SiGeSn (P3m1): reaching a target mean nearest-neighbour distance by varying the strain along [11-20] under uniaxial stress

The question here is at which strain along [11-20] under uniaxial stress the mean nearest-neighbour distance of SiGeSn (P3m1) reaches 2.5028 Å, within 0.0010 Å. Calculations with r2SCAN in the unnamed plane-wave code answer it. Keep in mind that we can only run the calculations at -3, -2, -1 and 0 %, so the answer has to be one of those settings.

A first run at 0 % gives 2.5161 Å.

The current result is too high, and stretching a crystal usually moves its atoms apart. Putting those two together, the next setting to try was -2 %. It gave 2.5050 Å.

This is closer, but still short of the target. So I went on to -3 %, which gives 2.4997 Å.

The search ends without a match. The target of 2.5028 Å falls between the results for the neighbouring settings -3 % and -2 %, and both miss it by more than the tolerance. -2 % comes closest, with 2.5050 Å. Interpolating linearly, the target would be reached at roughly -2.4 %.